## Finding the share of Ni replaced by Mg that gives KNiF3 (cubic perovskite) a chosen lattice parameter a

The task here is to find the share of Ni replaced by Mg that brings the lattice parameter a of KNiF3 (cubic perovskite) to 3.9703 Å, with a tolerance of 0.0020 Å. The answer comes from calculations with r2SCAN using VASP 6.6.1. Calculations are available only at the following settings: 0, 25, 50, 75 and 100 %.

A first run at 50 % yields 3.9866 Å.
The result is too high, but one run says nothing about the direction. A second run at 0 % gives 4.0069 Å.
A linear estimate from the last two runs puts the target at about 90 %. The nearest setting we can use is 100 %, and it gives 3.9704 Å.
This lies close enough to the target, and we stop here.